Adjusting the biaxial strain in the (001) plane to obtain a chosen mean nearest-neighbour distance for ZrTi2MoC4 (C2/m)

This part of the report searches for the biaxial strain in the (001) plane that gives ZrTi2MoC4 (C2/m) a mean nearest-neighbour distance of 2.1512 Å, within 0.0007 Å, based on calculations with LDA in SIESTA. Only the settings -1.5, -1, -0.5 and 0 % were available for the runs.

At -1.5 %, the first calculation gives 2.1384 Å.
It is known that stretching a crystal usually moves its atoms apart. As the current value was too low, this pointed towards -0.5 %, and that run returned 2.1479 Å.
A linear estimate from the last two runs puts the target near -0.15 %, so I chose the nearest available setting, 0 %, where the result is 2.1515 Å.
This value is sufficiently close to the target, and so no further runs were needed.